For Al8In2Sb5P5 (Cm), the strain along [010] under uniaxial stress is varied until the band gap is within 0.007 eV of 1.188 eV. All runs use HSE06@PBE in GPAW. The calculations use structures previously relaxed with r2SCAN. Runs exist for 0, +1.5, +3 and +4.5 % only. Other settings are not covered.

Starting value: 1.105 eV at 0 %.

Result of the first run, at an extreme setting: too low. Settings on one side are therefore excluded, and +1.5 % is run next. It gives 1.192 eV.

That lies within the tolerance, so no further runs are made.